Which of 12 crystals of space group C2 has a formation energy of -0.47 eV/atom, within 0.07 eV/atom? The formation energy is calculated with PBE in VASP, one candidate at a time. The mean atomic mass of each candidate is already known:

| candidate | mean atomic mass (u) |
|---|---|
| Ga2Cu2Se3S | 66.9 |
| SrAg4SnO4 | 70.2 |
| AlInHgTe2Se2 | 107.9 |
| TaNbC2 | 74.5 |
| ScTaGa2Si2 | 70.3 |
| Au4N3Cl3 | 93.6 |
| YScN2 | 40.5 |
| Ga3In2P5 | 59.4 |
| CsGeI2Br | 107.8 |
| Mg2C2S3O3 | 21.7 |
| Li2HfMoO6 | 38.4 |
| V2MnAuO7 | 42.3 |

For crystals of space group C2, earlier results link a higher mean atomic mass mostly to a higher formation energy. The search uses this to choose candidates.

1. Mg2C2S3O3 comes first and gives -1.09 eV/atom.
2. Too low, hence a higher mean atomic mass. YScN2, at 40.5 u, gives -1.77 eV/atom.
3. With YScN2, the result moves away from the target despite its mean atomic mass. The search proceeds. Since the value is too low, the search moves to a higher mean atomic mass: TaNbC2 (74.5 u), giving -0.14 eV/atom.
4. By a straight line through the last two results, the target lies at a mean atomic mass of about 67.6 u. Ga2Cu2Se3S (66.9 u) is nearest and yields -0.50 eV/atom.

With the result inside the tolerance of the target, this crystal is the one sought. The search took four runs.